Selecting one of the crystals of space group P3m1 by volume per atom

Among 12 crystals of space group P3m1, one is sought whose volume per atom equals 25.65 Å³ to within 0.80 Å³. Calculations with PBEsol in VASP 6.6.1 are made for a single candidate at a time. The search is guided by the mean atomic mass, which is already known for all candidates:

```
candidate,mean atomic mass (u)
FeCo3Ni2,58
LuAl3N4,39
InCu2Au,110
CdPbTe2,144
Al2B2AsN3,24
Zn6Te5Se,92
MgSiSb2,74
LiCuIBr,69
Mg5AgAu6,118
Co9Cu5,61
MgCdS2,50
Si2Ge5C,54
```

For crystals of space group P3m1, previous results indicate that the volume per atom is mostly larger where the mean atomic mass is higher, and the search makes use of this.

First to be calculated is MgSiSb2, with a volume per atom of 30.39 Å³.

The result lies above the target. The next choice, FeCo3Ni2, has a lower mean atomic mass of 58 u and gives 10.45 Å³.

A straight line through the two most recent results gives an estimated mean atomic mass of 70 u for the target. LiCuIBr, whose mean atomic mass of 69 u is the nearest available, gives 25.82 Å³.

With this the search is complete after three runs: this is the crystal required.